We want the biaxial strain in the (10-10) plane at which Y2O3 (P-3m1) has a volume per atom of 13.79 Å³. A tolerance of 0.02 Å³ is allowed. The runs use CHGNet 0.3.0 in the chgnet package. Only -2, -1, 0, +1 and +2 % can be used as settings.

We start at -2 %. The result is 13.72 Å³.
We try 0 % next, because the value is too low and stretching a crystal usually gives it more volume. The run gives 13.88 Å³.
A straight line through the last two runs reaches the target at about -1.1 %. The nearest available setting is -1 %. It gives 13.80 Å³.
The result lies within the tolerance, so the search is over.